Finding the pressure at which Cs2Ge2Br3Cl3 (Cm) has a desired lattice parameter b

Using VASP 6.6.1 with PBEsol, we searched for the pressure that brought the lattice parameter b of Cs2Ge2Br3Cl3 (Cm) to 7.4309 Å, within a tolerance of 0.0100 Å. Only the settings 0, 0.5, 1 and 2 GPa were available for the calculations.

A first calculation was performed at 0 GPa and yielded 7.6454 Å.

The value obtained so far was too high. Since pressure usually shortens the lattice parameters, the search moved to 1 GPa, which gave 7.5220 Å.

A linear estimate from the last two runs placed the target near 1.74 GPa. The run at 2 GPa, the closest available setting, yielded 7.4268 Å.

This met the target of 7.4309 Å within the tolerance, completing the search after three runs.